I looked for the thickness of a film with (110) faces that brings the ionisation energy of Li3Sb (Fm-3m) to 3.808 eV, within 0.020 eV, using TPSS in VASP 6.6.1. For the geometries, I used structures that had already been relaxed with PBE, a different method. The calculations can only be done at 4.6, 9.3, 13.9 and 18.5 Å. Any answer has to come from that set.

The first run, at 18.5 Å, gives 3.922 eV. Since the first run used an extreme setting and its value was too high, the search can only move one way from there. The next run, with 13.9 Å, gave 3.899 eV. Still not there, though the change went the right way. The next run, at 4.6 Å, gives 3.472 eV. The target lies between the results at 4.6 Å and 13.9 Å, so the next run is at 9.3 Å, in between. It gives 3.810 eV. That's within the tolerance, so the search is done.